Tuning the in-plane stress of LiTaO3 (R3c) through the biaxial strain in the (11-20) plane

Which biaxial strain in the (11-20) plane brings the in-plane stress of LiTaO3 (R3c) to -7.3 GPa, give or take 0.7 GPa? The answer comes from PBEsol calculations in VASP. At present, the runs are limited to -2.4, -1.2, +1.2 and +2.4 %.

The search opens with a run at -1.2 %, which gives -3.8 GPa. So far the result is too high, and more stretching needs more tensile stress. This points to -2.4 % as the next setting. It gives -7.8 GPa.

Since this lies within the tolerance of the target, no further runs are needed. For exactly -7.3 GPa, interpolation between the runs gives a setting of about -2.25 %.